Finding the pressure that sets the lattice parameter c of TiCu4S4 (I-42m)

Calculations with LDA in SIESTA 5.4.2 are used to locate the pressure at which the lattice parameter c of TiCu4S4 (I-42m) equals 9.850 Å to within 0.030 Å. Runs are available only at 0, 5, 10 and 20 GPa.

We begin at 0 GPa and obtain 10.387 Å.

The current value is too high, and pressure usually shortens the lattice parameters. This points to 5 GPa as the next setting. It gives 10.208 Å.

The step helped but did not suffice. At 20 GPa, further along, the result is 9.847 Å.

The result matches the target of 9.850 Å within the tolerance, so the search stops after three runs.

Between the runs, the interpolated setting for exactly 9.850 Å is about 19.88 GPa.